Runs with LDA in GPAW 26.7.0 are used to pin down the pressure at which the change in volume per atom of VCoSe4 (Cmmm) equals -7.133 %, to within 0.300 %. For reference, the available settings are 2.5, 5, 7.5 and 10 GPa, and no others.

We begin at 2.5 GPa, which gives -2.117 %. As the opening run used the end-most setting and the result was too high, the search can only go one way from here. 7.5 GPa gave -5.730 %. A straight line through the last two runs reaches the target at about 9.4 GPa. The nearest setting available is 10 GPa, which gives -7.271 %. That is within the tolerance of the target, so the search stops here after three runs.

For the record, every run described above, oldest first:

| pressure (GPa) | change in volume (%) |
|---|---|
| 2.5 | -2.117 |
| 7.5 | -5.730 |
| 10 | -7.271 |